Finding the thickness of a film with (110) faces at which GaAs (zinc blende) reaches a given mean nearest-neighbour distance

The problem is to find the thickness of a film with (110) faces at which the mean nearest-neighbour distance of GaAs (zinc blende) reaches 2.474 Å, within 0.001 Å. Calculations with PET-OMat-S in UPET are used to answer it. Only the settings 4, 8, 12.1 and 16.1 Å may be used for runs. Intermediate values are not accessible.

The calculation at 4 Å, our starting point, gives 2.426 Å. The first run was placed at one end of the range of settings, and its result came out too low. Only settings on one side are left to try, so the search moves to 8 Å, which gives 2.471 Å.

The last step went in the right direction but not far enough, so we go further, to 12.1 Å. This gives 2.474 Å. This value is close enough to 2.474 Å, and the search is complete after three runs.